We want the pressure at which Ni2Si (P6_3/mmc) has a mean nearest-neighbour distance of 2.298 Å, give or take 0.002 Å. I used PET-OMat-S in UPET to find it. At the moment the only settings I can compute are 0, 5, 10 and 15 GPa.

I started at 5 GPa. That gives 2.314 Å.

Right now the value is too high. Since pressure usually brings the atoms closer together, I moved to 10 GPa. The value there is 2.297 Å.

This is close enough to 2.298 Å. The search ends after two runs.

For exactly 2.298 Å, interpolation between the runs gives about 9.71 GPa.